# A target density of states near the Fermi level among crystals that contain titanium

The goal is a density of states near the Fermi level of 0.09 states/eV per atom, with a tolerance of 0.02 states/eV per atom, among 13 crystals that contain titanium. We work through them one by one with PBEsol calculations in CP2K. From earlier calculations, we already know the mean nearest-neighbour distance of each candidate:

```
candidate,mean nearest-neighbour distance (Å)
TiWSi2Ge2 (F222),2.5542
Sr2Ti2P2OF2 (I4/mmm),2.3399
HfTiRu2N2 (Pm),2.0683
TiWO5 (Amm2),1.8734
Ti3PbB (Pm-3m),2.3467
TiVSi4 (Amm2),2.4758
TiTaNb2 (Heusler),2.8240
ScTiPt2 (Amm2),2.6602
ZrTiSi2Ge2 (F222),2.6503
ZrTiSiGe (Pmmm),2.7164
BaHfTi2O6 (P4/mmm),2.0688
ZrHfTi2N4 (P4/mmm),2.1806
TiWC (P3m1),2.1058
```

So for crystals that contain titanium, the earlier results suggest a rule: when the mean nearest-neighbour distance is larger, the density of states near the Fermi level is mostly higher too. We use that to pick candidates.

We start with ZrTiSiGe, and its density of states near the Fermi level comes out at 0.52 states/eV per atom. Too high. We go to a smaller mean nearest-neighbour distance and take Ti3PbB, whose mean nearest-neighbour distance is 2.3467 Å. That gives 0.74 states/eV per atom. Against what the rule of thumb suggests, Ti3PbB takes us further from the target, which shows the mean nearest-neighbour distance isn't the whole story. Since that's too high, we look for a smaller mean nearest-neighbour distance. For TiWO5 the mean nearest-neighbour distance is 1.8734 Å, and the result is 0.10 states/eV per atom. This result falls within the tolerance, which makes this crystal the one being looked for.